For W2Se3S (single layer), we search for the biaxial strain in its plane at which the mean nearest-neighbour distance equals 2.528 Å within 0.001 Å. All runs use PET-OMat-S in UPET. Only -0.5, 0, +0.5 and +1 % are available as settings for the runs.

The search begins at 0 %, which gives 2.521 Å. The current result is too low. We use the fact that stretching a crystal usually moves its atoms apart and choose +1 % as the next setting. This run gives 2.528 Å. This matches the target 2.528 Å within the tolerance, so no further run is needed. The search uses two runs.